We sought to identify which of 17 crystals of three elements has a minimum direct gap of 1.567 eV, to within 0.200 eV, by calculating the minimum direct gap of one candidate at a time with WC in GPAW. Prior to these calculations, all structures were relaxed with PBEsol.

The candidates and their known mean atomic masses are listed in the table below.

```
candidate  structure  mean atomic mass (u)
PbAs2O6        P-31m                  50.3
MgCdSe2          R3m                  73.7
Sn2OF2      P4_2/nmc                  58.3
Zn2SO             Cm                  44.7
AlGa5As6          R3                  68.8
AlGaO3          C2/m                  28.9
Cu2AgI3        I-4m2                 102.6
Li4TiO4         Cmcm                  15.5
Y3TaO7          Cmcm                  50.9
Si3SnO8         C2/m                  27.6
Si2GeO6         C222                  25.0
LiFeN         P6_3mc                  25.6
AlGa3P4        P-43m                  45.0
AlInAs2         P3m1                  72.9
NbTlF8          Amm2                  44.9
Zn2CdS3         Imm2                  56.6
HfSi3O8           C2                  32.6
```

The selection relied on a trend seen in earlier results for crystals of three elements, in which a higher mean atomic mass usually accompanies a smaller minimum direct gap.

The search started with AlGaO3, yielding 3.495 eV. With the result above the target, the search moved to Zn2CdS3, whose mean atomic mass is higher at 56.6 u, and obtained 1.563 eV. This crystal thus satisfies the target of 1.567 eV and concludes the search.